Task: find which of 12 crystals of 5 elements has a minimum direct gap of 1.30 eV, within 0.10 eV. The minimum direct gap is calculated for one candidate at a time, with PBEsol in VASP. Earlier calculations give the volume per atom of each candidate:

```
candidate      structure  volume per atom (Å³)
ZnCdC4S4N4           I-4                20.329
BaSrZrPbO6          Pmmm                14.867
K2Ag2SiGeO6           C2                14.655
NaCdCO3F           P-6m2                13.156
Na2AsPH8O10           Pm                 9.924
Cd2Bi2S4IBr           Cm                25.209
LaYCu2Te2O2         P4mm                18.835
BaNaHfBiO6         F-43m                14.149
La4Cu2AgAuSe8         P2                23.416
Zn2Be2Te2SeS        P3m1                21.611
Ag2HgSiTe3S           Cm                28.136
NaLiMoSnO6            R3                11.155
```

Earlier results on crystals of 5 elements are used here. In that group, the minimum direct gap is mostly smaller where the volume per atom is larger.

First candidate: NaLiMoSnO6. Its minimum direct gap is 2.56 eV.

The result is above target. We move to a larger volume per atom and pick LaYCu2Te2O2 (18.835 Å³). Result: 1.26 eV.

This is the crystal in question, and the search is done.